# Target lattice parameter b for SnO (Cmc2_1): search over pressure

The aim is to find the pressure at which SnO (Cmc2_1) has a lattice parameter b of 4.8661 Å, to within 0.0100 Å. Calculations use PBE+D3(BJ) in VASP. Calculations can be done at 0, 1.5, 3 and 6 GPa only, which sets the resolution of the answer.

We start at 0 GPa and obtain 5.1463 Å. So far the result is too high. It is known that pressure usually shortens the lattice parameters. This points to 3 GPa as the next setting, which yields 4.8922 Å. The value moved toward the target without reaching it. At 6 GPa, further on, the result is 4.8669 Å. With this, the target is met and the search is complete.